I searched for the biaxial strain in the (0001) plane at which the mean nearest-neighbour distance of CrMoS4 (P-6m2) comes to 2.3595 Å, with a tolerance of 0.0010 Å, running SevenNet-0+D3(BJ) in SevenNet. I can only run the calculations at -1.2, 0, +1.2 and +2.4 %, so the answer has to come from one of those settings.

My first run was at 0 %, which gives 2.3511 Å. At this point the value is too low. Since stretching a crystal usually moves its atoms apart, I moved to +2.4 %, which gave 2.3660 Å. Fitting a straight line to the last two points puts the target near +1.4 %, so I ran the closest available setting, +1.2 %, and got 2.3589 Å. That is within the tolerance, so I stopped there.